A crystal with a target change in volume per atom among barium-doped crystals

Here the goal is a change in volume per atom of 1.519 %, to within 0.100 %, among 9 barium-doped crystals. I did the calculations one by one with r2SCAN in GPAW 26.7.0. Earlier calculations give the distance to the site's neighbours of each candidate, listed in the table below.

\begin{tabular}{lrrr}
\hline
candidate & crystal structure & defect & mean distance to neighbours (Å) \\
\hline
CsRbH2 & P4/mmm & Ba-doped, cell of 32 atoms & 2.922 \\
SrCd2As2 & P-3m1 & Ba-doped, cell of 30 atoms & 3.267 \\
SrSiO3 & cubic perovskite & Ba-doped, cell of 40 atoms & 2.654 \\
CsCl & rock salt & Ba-doped, cell of 32 atoms & 3.149 \\
RbCdF3 & cubic perovskite & Ba-doped, cell of 40 atoms & 2.932 \\
CsCd4As3 & P4/mmm & Ba-doped, cell of 32 atoms & 4.118 \\
K4HgP2 & R-3m & Ba-doped, cell of 28 atoms & 3.675 \\
SrB6 & Pm-3m & Ba-doped, cell of 56 atoms & 3.102 \\
KMgP & P4/nmm & Ba-doped, cell of 24 atoms & 3.581 \\
\hline
\end{tabular}

Earlier results for barium-doped crystals suggest that the change in volume per atom is mostly smaller when the distance to the site's neighbours is larger. That guided my choice.

First I calculated Ba-doped KMgP and got 0.562 %. To bring the value up, Ba-doped SrCd2As2 is chosen for its smaller distance to the site's neighbours (3.267 Å). Result: 1.285 %. Fitting a straight line to the last two results, the target should be at a distance to the site's neighbours of roughly 3.165 Å. The closest remaining candidate is Ba-doped CsCl (3.149 Å), which gives -1.624 %. That result for Ba-doped CsCl goes against the trend, so the distance to the site's neighbours alone doesn't decide it. I continued from this point. To bring the value up, Ba-doped SrSiO3 is chosen for its smaller distance to the site's neighbours (2.654 Å). Result: 1.498 %. So this crystal is the answer, after four runs.